The question is which pressure gives Sr2ZrSnO6 (P4/mmm) a band gap of 2.70 eV, within 0.04 eV. It is answered by calculations with PBE, carried out in VASP 6.6.1. Calculations are available only at the following settings: 0, 3, 6 and 9 GPa.

Starting at 0 GPa, the result is 2.36 eV.

The search proceeds to 6 GPa and obtains 2.79 eV. This follows from the first run, made at the edge of the range, having returned too low a value, which left only one side to explore.

The target is enclosed by the runs at 0 GPa and 6 GPa, so the search moves to 3 GPa. This gives 2.58 eV.

Neither 3 GPa nor 6 GPa, which are neighbouring settings, gives a result within the tolerance, although the target of 2.70 eV lies between their values. The better of the pair is 6 GPa, giving 2.79 eV. Interpolating linearly, the target would be met at about 4.7 GPa.